Task: among 9 films that contain tantalum, find one whose minimum direct gap is 2.958 eV, within 0.050 eV. Candidates are computed one after another. We use PBE in CP2K. Each candidate's mean nearest-neighbour distance was calculated before. The values are listed here.

| candidate | crystal structure | film | mean nearest-neighbour distance (Å) |
|---|---|---|---|
| LaTaO4(100) | I-4m2 | 8.0 Å | 1.9959 |
| TaNO(010) | P2_1/c | 5.1 Å | 1.9147 |
| TaSi2BiO8(100) | I-4m2 | 10.3 Å | 1.7372 |
| Ta2O5(010) | Pmmn | 6.5 Å | 1.9267 |
| TaBiO4(110) | I4_1/amd | 5.3 Å | 1.9174 |
| CaTa2O6(100) | P4_2/mnm | 7.4 Å | 1.9373 |
| LaTi2TaO8(100) | I-4m2 | 10.6 Å | 1.8727 |
| YTaO4(010) | P2_1/c | 7.4 Å | 1.9624 |
| ScTaO4(001) | P2/c | 7.7 Å | 1.9229 |

Earlier results for films that contain tantalum show a pattern. Those with a larger mean nearest-neighbour distance mostly have a larger minimum direct gap. This guides the choice.

First candidate: CaTa2O6(100), with a minimum direct gap of 3.262 eV. The result lies above the target. So we move to a smaller mean nearest-neighbour distance. TaNO(010), with 1.9147 Å, gives 0.795 eV. The last two results define a straight line. It reaches the target at a mean nearest-neighbour distance of roughly 1.9345 Å. The nearest candidate left is Ta2O5(010), at 1.9267 Å, which gives 2.966 eV. This crystal is the one we were looking for. The search ends.